## Selecting from crystals of space group P2_1/c by density

The target is a density of 4.043 g/cm³, within 0.100 g/cm³, among 12 crystals of space group P2_1/c. Each candidate is calculated separately with CHGNet 0.3.0 in the chgnet package. Each candidate comes with a known mean atomic mass, listed below.

| candidate | mean atomic mass (u) |
|---|---|
| Ca2VGaO6 | 29.7 |
| Ca2ScVO6 | 27.2 |
| Na2Be2O3 | 16.0 |
| OsSbSe | 130.3 |
| TaRuS4 | 68.4 |
| La2MgTiO6 | 44.6 |
| ZrHfO4 | 55.6 |
| Sr2ZnWO6 | 52.0 |
| TiO2 | 26.6 |
| ZrO2 | 41.1 |
| TiGeO4 | 30.7 |
| LaCuTeS | 90.5 |

In earlier results for crystals of space group P2_1/c, mean atomic mass and density mostly rise together, a higher mean atomic mass coming with a higher density. The next candidate is chosen accordingly. Calculated first, ZrO2 gives 5.568 g/cm³. The value is too high, so Na2Be2O3 is tried next for its lower mean atomic mass of 16.0 u. It gives 2.884 g/cm³. A straight line through the last two results puts the target at a mean atomic mass of about 26.8 u. Of the crystals left, TiO2 comes nearest (26.6 u), and it gives 4.328 g/cm³. Of all three runs, the one closest to the goal was that of TiO2, at 4.328 g/cm³. By the results so far and the guiding rule, the crystal sought should have a mean atomic mass between 16.0 u and 26.6 u, yet no candidate still untried lies there, and the search ends.